**Search over share of Co replaced by Ni for a target density of states near the Fermi level of Al3Co2 (P-3m1)**

This search looks for the share of Co replaced by Ni that gives Al3Co2 (P-3m1) a density of states near the Fermi level of 0.273 states/eV per atom ± 0.020 states/eV per atom. The runs are made with rMS-RPBEl in VASP. The structures were relaxed with r2SCAN before these calculations. The available settings are limited to 0, 33.3, 50, 83.3 and 100 %.

The first run is at 0 % and gives 0.724 states/eV per atom.

At the extreme setting of the first run, the value is too high. This leaves settings on one side only. The search moves to 33.3 %. It gives 0.616 states/eV per atom.

The last step went the right way, but not far enough. The next run goes further, to 50 %. It gives 0.546 states/eV per atom.

The result is still short of the target, though it moved the right way. The next run, at 83.3 %, gives 0.340 states/eV per atom.

A straight line through the last two runs reaches the target near 94 %. The nearest available setting is 100 %, which gives 0.283 states/eV per atom.

This is within the tolerance. The search ends.

The table lists each run described above, in order.

\begin{tabular}{lr}
\hline
share replaced (\%) & DOS within 0.4 eV of the Fermi level (states/eV per atom) \\
\hline
0 & 0.724 \\
33.3 & 0.616 \\
50 & 0.546 \\
83.3 & 0.340 \\
100 & 0.283 \\
\hline
\end{tabular}